## A target mean nearest-neighbour distance among crystals of space group Pmn2_1 that contain silicon

Which of 8 crystals of space group Pmn2_1 that contain silicon reaches a mean nearest-neighbour distance of 2.2899 Å, within 0.0050 Å, is settled by calculation. With PBEsol in VASP, the candidates are treated one at a time.

Before any calculation, we have the mean atomic mass of each candidate, as listed below.

| candidate | mean atomic mass (u) |
|---|---|
| CoNiSi2 | 43.4 |
| KLaSi2O6 | 33.0 |
| ZnCuSi2 | 46.3 |
| CoPdSi2 | 55.4 |
| FeCuSi2 | 43.9 |
| CoPtSi2 | 77.5 |
| MnCu2SiS4 | 42.3 |
| CoCuSi2 | 44.7 |

For crystals of space group Pmn2_1 that contain silicon, previous results indicate that the mean atomic mass and the mean nearest-neighbour distance tend to rise together, those with a higher mean atomic mass mostly having a larger mean nearest-neighbour distance. We use this to pick candidates.

We begin with ZnCuSi2 and obtain 2.4184 Å. Since the value is too high, the next candidate is KLaSi2O6, with a lower mean atomic mass of 33.0 u. Its result is 1.7755 Å. A straight line through the last two points meets the target at a mean atomic mass of about 43.6 u. The nearest candidate left, CoNiSi2 with 43.4 u, gives 2.2558 Å. By a linear estimate the target should lie at a mean atomic mass of about 44.1 u. No remaining candidate is closer than FeCuSi2, at 43.9 u, and its result is 2.2864 Å. With this, the crystal that matches the target of 2.2899 Å has been found.